### Selection of a crystal with a target formation energy from crystals that contain aluminium

A formation energy of -0.256 eV/atom, within 0.030 eV/atom, was sought among 13 crystals that contain aluminium by calculating one candidate at a time with PET-OMAD-S in UPET 0.3.1. Earlier calculations have provided the mean nearest-neighbour distance for each candidate. These values are given below.

| candidate | structure | mean nearest-neighbour distance (Å) |
|---|---|---|
| Al4CuIr | I422 | 2.55 |
| Al2GaSb2As | P3m1 | 2.55 |
| AlGaPN | P222_1 | 2.06 |
| AlAgSiTe3Se | P1 | 2.47 |
| AlGa2Bi3 | P-3m1 | 2.97 |
| SrZrAl2Ge2 | Imm2 | 2.63 |
| Sc4AlInN6 | Pmmm | 2.19 |
| SrAl2Bi2 | P6_3/mmc | 2.83 |
| Al2GaPN2 | Cm | 1.98 |
| AlInBiAs | Pmm2 | 2.61 |
| Al3Ga2P5 | I-4m2 | 2.36 |
| Al2Ga6Sb2AsP5 | Pm | 2.39 |
| AlIn2Sb3 | P3m1 | 2.74 |

Earlier results for crystals that contain aluminium show that those with a larger mean nearest-neighbour distance mostly have a higher formation energy. This relation was used to guide the choice of candidates.

A value of -0.077 eV/atom was obtained for the first candidate, AlIn2Sb3. A crystal with a smaller mean nearest-neighbour distance was needed after this high value, and AlInBiAs, at 2.61 Å, was calculated, giving -0.062 eV/atom. Contrary to expectation, the result for AlInBiAs lies further from the target, so the mean nearest-neighbour distance alone is not decisive. Further candidates were then calculated. As the value exceeded the target, AlAgSiTe3Se, whose mean nearest-neighbour distance is smaller at 2.47 Å, was calculated next and gave -0.256 eV/atom. The search was accordingly concluded, this crystal being the one that was looked for.